The question for ZrHfO4 (R-3m) is this: at which pressure does its lattice parameter a come to 3.5749 Å, within 0.0010 Å? Calculations with AM05 in SIESTA 5.4.2 will tell us. In answering this, we are restricted to the settings at which a run can be made, namely 0, 1.5, 3, 4.5 and 6 GPa.

Starting at 6 GPa, we obtain 3.5492 Å. We know that pressure usually shortens the lattice parameters. With the current value too low, this points us toward 4.5 GPa, and the run there gives 3.5553 Å. By a linear estimate from the last two runs, the target should lie at about −0.3 GPa. The run at 0 GPa, the nearest setting available, gives 3.5754 Å. With 3.5754 Å at 0 GPa, the target of 3.5749 Å is reached, and the search ends after three runs.

It is helpful to see the whole sequence at once, so the table below gives each run described above in the order in which it was carried out.

```
pressure (GPa)   a (Å)
6               3.5492
4.5             3.5553
0               3.5754
```